We seek the biaxial strain in the (010) plane at which MgSiO3 (C2/c) has a density of 3.222 g/cm³, to within 0.004 g/cm³. The answer comes from PBE calculations run in VASP 6.6.1. The accessible settings are limited to -1, -0.5, 0, +0.5 and +1 %.

At 0 %, the first calculation gives 3.183 g/cm³.
The value so far is too low. It is known that stretching a crystal usually lowers its density. The next run therefore uses −1 %, which gives 3.223 g/cm³.
The target of 3.222 g/cm³ is thus met within the tolerance. The search ends after two runs.